On the share of Pd replaced by Ag at which PdAsP (Cc) attains a set lattice parameter c

The share of Pd replaced by Ag is to be found at which PdAsP (Cc) has a lattice parameter c of 6.0043 Å, within 0.0030 Å. Calculations are done with LDA in the unnamed plane-wave code. Only the settings 0, 8.33, 12.5 and 25 % can be used for runs.

First, 25 % is tried, giving 6.0476 Å. An extreme setting was used first and produced a result above the target. Only one side of the range is left to search. 12.5 % gave 6.0180 Å. A linear estimate from the last two runs puts the target near 6.7 %. The closest setting available is 8.33 %, which gives 6.0057 Å. This result lies within the tolerance, so no further runs are needed. Total: three runs.